Tuning the volume per atom of Si3SnO8 (C2/m) by biaxial strain in the (100) plane

We determine the biaxial strain in the (100) plane for which the volume per atom of Si3SnO8 (C2/m) comes to 9.069 Å³, within 0.007 Å³, by a sequence of calculations with PBE in VASP. At settings other than -0.5, 0, +0.5 and +1 %, no runs could be done.

The calculation at -0.5 % serves as a starting point and gives 9.023 Å³. It is known that stretching a crystal usually gives it more volume. With the current value too low, the search therefore moves to 0 %, where the result is 9.069 Å³. Since this value satisfies the tolerance, the search terminates after two runs.